The task: among 11 crystals that contain silicon, find one with a density of 5.206 g/cm³, within 0.200 g/cm³. Each candidate is calculated in turn with PET-OMAD-S in UPET.

For every candidate, the mean atomic mass is known in advance:

```
candidate          mean atomic mass (u)
SiGe2Pb3 (P3m1)                   132.5
Si11Ge (C2)                        31.8
SiO2 (P2_12_12_1)                  20.0
SiGe4SnN8 (Pm)                     39.2
OsSi (NiAs type)                  109.2
CoNi3Si8 (Pm-3m)                   38.3
LaSi2 (I4_1/amd)                   65.0
MgGa2SiAs4 (Aem2)                  61.4
SiSnPb2 (P3m1)                    140.3
Si2GeN4 (P2_1/m)                   26.4
Si3C2 (Imm2)                       21.7
```

Earlier results for crystals that contain silicon show a trend. Those with a higher mean atomic mass mostly have a higher density. This guides the choice.

The search begins with SiO2. It gives 2.234 g/cm³. The value is below the target. Next is LaSi2, with a higher mean atomic mass of 65.0 u. It gives 5.165 g/cm³. That is close enough to 5.206 g/cm³. The search ends after two runs.